The question is which biaxial strain in the (100) plane brings the in-plane stress of NiPt2IrSi4 (Pm) to 8.78 GPa, within 1.00 GPa. Runs with LDA in Quantum ESPRESSO 7.5 are used to find it. Runs could be carried out at -3, -1.5, +1.5 and +3 % and at no other setting.

At -3 %, the result is -10.82 GPa. The last result was too low. The correction follows from the fact that more stretching needs more tensile stress. The next run was made at -1.5 %. This gave -5.13 GPa.

A straight line through the last two runs reaches the target at about +2.2 %. The nearest available setting is +1.5 %, which gives 5.20 GPa. The last two runs suggest, by a linear estimate, a setting of about +2.5 %. The closest available one is +3 %. It gives 9.41 GPa. The target was 8.78 GPa, and this result lies within the tolerance. The search therefore ends.